Pressure as a control on the mean nearest-neighbour distance of Cd2TeSe (P3m1)

I sought the pressure at which the mean nearest-neighbour distance of Cd2TeSe (P3m1) comes to 2.6006 Å with a tolerance of 0.0060 Å, running bond-order calculations in LAMMPS at several settings. Calculations are available only at the following settings: 0, 2, 4 and 8 GPa.

The first run, at 0 GPa, gives 2.6634 Å. It is known that pressure usually brings the atoms closer together. With the current value too high, this points me towards 4 GPa, where the result is 2.5995 Å. With this result inside the tolerance, no further runs are needed. The search took two runs.